A crystal with a band gap of 1.508 eV, within 0.100 eV, was sought among 9 crystals of space group R-3m that contain nitrogen. The band gap was calculated for one candidate after another with revTPSS in VASP 6.6.1.

For each candidate the volume per atom was known beforehand from earlier calculations, as shown in the following table.

| candidate | volume per atom (Å³) |
|---|---|
| MgCN2 | 11.0 |
| CdCN2 | 13.5 |
| SrZrN2 | 14.6 |
| ZrCdN2 | 12.9 |
| YInN2 | 13.6 |
| CdGeN2 | 16.3 |
| TaNb3N4 | 10.7 |
| CdSiN2 | 15.5 |
| HfSi5N8 | 9.2 |

Earlier results for crystals of space group R-3m that contain nitrogen show that those with a larger volume per atom mostly have a smaller band gap, and this was used to guide the choice of candidates. The first candidate taken was SrZrN2, and its band gap came out as 0.222 eV. Too low, so the search moved to a smaller volume per atom, choosing ZrCdN2 at 12.9 Å³. It gave 1.703 eV. From a straight line through the last two results, a volume per atom of about 13.1 Å³ would be needed. CdCN2, with 13.5 Å³, is the closest of those left and gave 2.423 eV. The result for CdCN2 moved away from the target, against the rule of thumb, so the volume per atom is not all that counts. The search was continued. To bring the result down, YInN2 was taken next, as its volume per atom of 13.6 Å³ is larger. It gave 1.527 eV. This crystal is therefore the one that was looked for, and the search was ended there.